The question is which of these 10 crystals of four elements has a bulk modulus of 190 GPa, within 5 GPa. The bulk modulus is calculated with GFN1-xTB in tblite 0.8.0, one candidate at a time. The table lists the mean nearest-neighbour distance for each candidate, as obtained in earlier calculations.

| candidate | mean nearest-neighbour distance (Å) |
|---|---|
| Si6GeSnC8 (Cm) | 1.9314 |
| Si10GeSn4C (Pm) | 2.3287 |
| Ga5InAs3P3 (Cm) | 2.4493 |
| Al6GaBAs8 (P3m1) | 2.3526 |
| HfSi4GeN8 (F-43m) | 1.9327 |
| Al2In2AsP3 (Pmm2) | 2.4290 |
| Ga5InSbAs5 (P3m1) | 2.5020 |
| Al3InAs2P2 (Pm) | 2.3949 |
| Zr4CuAuSe8 (F-43m) | 2.5754 |
| AlGaIn6P8 (Pm) | 2.5106 |

In earlier results for crystals of four elements, the mean nearest-neighbour distance and the bulk modulus mostly move in opposite directions. A larger mean nearest-neighbour distance therefore points to a lower bulk modulus, and that guides the choice.

I started with Al3InAs2P2 and got a bulk modulus of 65 GPa.

The last result lies below the target. Going to a smaller mean nearest-neighbour distance, the choice is Si6GeSnC8 with 1.9314 Å, giving 195 GPa.

The search ends with Si6GeSnC8, whose value of 195 GPa is within tolerance. It took two runs.